Among 12 crystals that contain nickel, we are looking for a bulk modulus of 142.15 GPa, within 8.00 GPa, calculating one candidate after another with PBEsol in GPAW 26.7.0. For each candidate, the formation energy is known from calculations done before. The values are:

```
candidate              formation energy (eV/atom)
TiNiGe (half-Heusler)                       -0.75
YNiBi (half-Heusler)                        -0.75
YNi3 (Cu3Au type)                           -0.22
MgNiF4 (Cmmm)                               -2.56
SrNiO2 (P4/mmm)                             -1.81
NiW3 (Fm-3m)                                 0.26
NiCu2 (fluorite)                             0.50
AlGaNi2 (Heusler)                           -0.55
BeCoNiGe (F-43m)                            -0.33
AlNi3 (Cu3Au type)                          -0.44
K2NiAs2 (Cmcm)                              -0.40
NiIrRu2 (P-6m2)                              0.08
```

Earlier results for crystals that contain nickel show that those with a higher formation energy mostly have a higher bulk modulus. We use this to guide the choice.

Our first calculation, for YNiBi, gives 91.42 GPa. The result is below the target, so the next pick has a higher formation energy. That is YNi3, with -0.22 eV/atom, and it gives 136.66 GPa. This is the one we were looking for, found after two runs.